I looked for the pressure at which the lattice parameter a of Ag4AsF (R-3m) reaches 4.62 Å, within 0.01 Å, by calculating it with PBEsol in VASP. Only 0, 2.5, 5 and 10 GPa can be used as settings.

A first run at 0 GPa results in 4.75 Å.

The value so far is too high. Since pressure usually shortens the lattice parameters, I moved to 5 GPa, which gave 4.68 Å.

A linear estimate from the last two points gives about 9.3 GPa, so I chose the nearest available setting, 10 GPa. This yields 4.62 Å.

This is within the tolerance of the target, so I stopped the search here.